## Finding the biaxial strain in the (001) plane at which NbW2 (I4/mmm) reaches a target minimum optical phonon frequency

At which biaxial strain in the (001) plane does the minimum optical phonon frequency of NbW2 (I4/mmm) reach 140.19 cm⁻¹, within 0.50 cm⁻¹? Calculations with PET-MAD-S 1.6 in UPET should answer this. Only a fixed set of settings can be run here: -1.6, -0.8, 0, +0.8 and +1.6 %.

The first run, at 0 %, gives 137.92 cm⁻¹. That falls short of the target. A second run at -1.6 % should show the direction, and it gives 142.68 cm⁻¹.

Drawing a straight line through the last two results gives roughly -0.76 %. The nearest setting we can use is -0.8 %, and it gives 140.24 cm⁻¹. That is within the tolerance, so the search stops here.